## Finding the strain along [001] under uniaxial stress at which Zn3CdHgTe5 (Cm) reached a chosen mean nearest-neighbour distance

Our goal was a mean nearest-neighbour distance of 2.7224 Å, within 0.0004 Å, for Zn3CdHgTe5 (Cm). The question was which strain along [001] under uniaxial stress gave this, and we found out by calculation with PET-OMat-S in UPET. We could only run calculations at 0, +1, +2 and +3 %, so we limited the search to these settings.

At 0 %, the first calculation gave 2.7170 Å.

At this point the value was too low. We knew that stretching a crystal usually moves its atoms apart, so we chose +2 % as the next setting, on the side that this pointed to. It gave 2.7224 Å.

This was within the tolerance, so the search stopped here.